Among 12 crystals that contain silicon, I looked for one with a minimum direct gap of 5.59 eV to within 0.20 eV. The calculations were done with HSE06 in the unnamed plane-wave code, one candidate at a time. The structures used here come from an earlier relaxation with r2SCAN, not with the method used for these values.

The table below gives the known mean atomic mass of each candidate.

```
candidate   structure  mean atomic mass (u)
Ca3SiSe          Imma                    45
Si3SnO8          Immm                    28
CuSiAsS           R3m                    50
TiCd2SiO6       Fm-3m                    40
Hf2SiN4         P-3m1                    63
Ba2SiGeO6       Fm-3m                    47
Ca2TiSiO6       Fm-3m                    25
Si7Sn3            R3m                    55
SiO2           P3_221                    20
CdAg2SiTe4      I-42m                   108
Ga2SiGeO7          Cm                    32
SiGe3           P-3m1                    61
```

What helps here is that, for crystals that contain silicon, earlier results show a higher mean atomic mass mostly going with a smaller minimum direct gap. I picked candidates on that basis.

I started with TiCd2SiO6, which gave 2.20 eV. The result lies below the target. The next candidate was SiO2, with a lower mean atomic mass of 20 u, and it gave 8.08 eV. A linear estimate from the last two results points to a mean atomic mass of about 28 u. I took Si3SnO8, the nearest of those left with 28 u, and got 5.71 eV. Since that is close enough to 5.59 eV, this crystal is the one the search was meant to find, and the search ends after three runs.